ZrHfCN (R3m): mean nearest-neighbour distance as controlled by biaxial strain in the (10-10) plane

The question addressed here is what biaxial strain in the (10-10) plane gives ZrHfCN (R3m) a mean nearest-neighbour distance of 2.2733 Å, to within 0.0030 Å. Each step is a calculation with PBEsol, carried out in VASP. The available settings are limited to -3.6, -2.4, -1.2 and 0 %.

Starting at 0 %, the value obtained is 2.2806 Å. The value so far is too high. Since stretching a crystal usually moves its atoms apart, the next run used −2.4 %, which gave 2.2467 Å. The target falls between −2.4 % and 0 %. A run at −1.2 %, within that range, returns 2.2635 Å. No setting meets the target. The results for the neighbouring settings −1.2 % and 0 % lie either side of 2.2733 Å, but neither falls within the tolerance. The closer of the two is 0 %, at 2.2806 Å, and a straight line between them reaches 2.2733 Å at about −0.5 %.